Question: at which number of layers does the electron affinity of InS (R-3m) reach 4.689 eV, within 0.010 eV? We answer this with r2SCAN+D3(BJ) calculations in the unnamed plane-wave code. Runs are only possible at 1, 2, 3 and 4 layers.

We start at 2 layers. The result is 4.584 eV. We are below the target. With one point the direction is unclear, so the next run is at 3 layers. It yields 4.654 eV.

The direction was right, but the step was too small. The next run is at 4 layers, and it gives 4.692 eV. The result falls within the tolerance. The search is done, with three runs in total.